Which of 12 crystals that contain aluminium has a volume per atom of 10.492 Å³, within 0.700 Å³? We calculate the volume per atom of one candidate at a time with LDA in CP2K.

The search can draw on the mean atomic mass, known for all candidates and listed below.

```
candidate      structure  mean atomic mass (u)
ScAlGa4In2As8         Pm                  73.7
ScAl4GaIn2N8          Cm                  35.3
AlGa5Sb5As          Pmm2                  88.3
Ca2AlSb             Amm2                  57.2
Sc3AlN4            Pm-3m                  27.2
YAlGa2N4              Pm                  38.9
AlIn3Bi2Sb2           Cm                 129.1
AlGa2AsN4          P-4m2                  37.2
AlCuI3Br              Cm                  91.9
AlGaAsP             P3m1                  50.7
ZnAl2SiAs4         I-42m                  55.9
Al7SbAs6           I-4m2                  54.3
```

Among crystals that contain aluminium, a higher mean atomic mass mostly goes with a larger volume per atom, according to earlier results. The search uses this to pick its next candidate.

The first candidate is AlIn3Bi2Sb2, and its volume per atom comes out at 33.613 Å³.

Too high. We turn to YAlGa2N4, whose mean atomic mass is lower at 38.9 u, and obtain 12.311 Å³.

Drawing a straight line through the latest two points, we expect the target at a mean atomic mass of about 31.2 u. Sc3AlN4, with 27.2 u, is the nearest choice and returns 10.312 Å³.

That matches the target of 10.492 Å³, and the search ends after three runs.